For PbSe (rock salt), the biaxial strain in the (001) plane giving a mean nearest-neighbour distance of 2.9984 Å, with a tolerance of 0.0040 Å, was searched for. The calculations were carried out at the PBEsol level using Quantum ESPRESSO 7.5. Runs are available at -2.4, -1.6, -0.8 and 0 % only.

The first run, at -0.8 %, gave 3.0244 Å.

A value that is too high has been obtained up to this point. Since stretching a crystal usually moves its atoms apart, the setting -1.6 % is selected next, and the result is 3.0000 Å.

The target of 2.9984 Å is thus met within the tolerance, and the search is ended after two runs.